Using r2SCAN in VASP, we search for the share of Cd replaced by Hg at which the density of CdO (rock salt) lies within 0.2 g/cm³ of 12.3 g/cm³. Only the settings 0, 25, 50, 75 and 100 % are open to calculation, so the search proceeds over this list alone.

Starting at 25 %, we find 9.2 g/cm³.

Because the value is too low and one point fixes no direction, we take a second point at 50 %, where we find 10.3 g/cm³.

The straight line through the two latest runs meets the target at about 95 %. Taking the nearest available setting, 100 %, we find 12.4 g/cm³.

The result lies within the tolerance, and the search for 12.3 g/cm³ is complete after three runs.

For reference, every run from this exercise is collected in the following table in the order it was carried out.

\begin{tabular}{lr}
\hline
share replaced (\%) & density (g/cm³) \\
\hline
25 & 9.2 \\
50 & 10.3 \\
100 & 12.4 \\
\hline
\end{tabular}